The question was at which biaxial strain in the (001) plane the in-plane stress of NaVO3 (C2/c) would reach −0.496 GPa, within 0.100 GPa, and we answered it with PBE calculations in VASP 6.6.1. Only the settings -2, -1, +1 and +2 % are admissible for the calculations.

The first run, at +1 %, gave 0.470 GPa.

At this point the value was too high. We knew that more stretching needs more tensile stress, so we moved to −2 %, which gave −1.169 GPa.

The linear estimate from the last two runs put the target at about −0.8 %, so we went to −1 %, the nearest available setting. That gave −0.564 GPa.

That landed within the tolerance, which ended the search.